HfTi4C2N3 (R3m): finding the biaxial strain in the (0001) plane for a given strain normal to the plane

The task is to find the biaxial strain in the (0001) plane at which HfTi4C2N3 (R3m) has a strain normal to the plane of 0.708 %, within 0.070 %. The runs use GFN1-xTB in tblite 0.8.0. Runs can be made only at -1, -0.5, +0.5 and +1 %. Settings in between cannot be run.

The search begins at +1 %, with a result of -0.725 %. Because a crystal that is stretched in a plane usually gets thinner across it and the current value is too low, the next setting to try is -0.5 %. This yields 0.374 %. From the last two runs, a straight line puts the target at about -0.96 %. At -1 % the value is 0.749 %. The target was 0.708 %. This result is within the tolerance, so the search ends.

Below is every run from the text above, in the order of calculation.

\begin{tabular}{lr}
\hline
strain (\%) & normal strain (\%) \\
\hline
1 & -0.725 \\
-0.5 & 0.374 \\
-1 & 0.749 \\
\hline
\end{tabular}